Using r2SCAN+D3(BJ) in GPAW 26.7.0, we search for the biaxial strain in the (100) plane that gives ZnCdBr2Cl2 (Cm) a band gap of 3.523 eV, within 0.010 eV. The settings available for the runs were 0, +1, +2 and +3 %, and no others.

The search begins at 0 %, with a result of 3.753 eV.

Because the starting setting was already at the edge of the range, a result that is too high leaves the search with only one direction to move in. Trying +2 % next gives 3.632 eV.

A straight line through the last two runs reaches the target at about +3.8 %. The nearest available setting is +3 %, which gives 3.516 eV.

This run, at +3 %, gives 3.516 eV and meets the target, so we stop after three runs.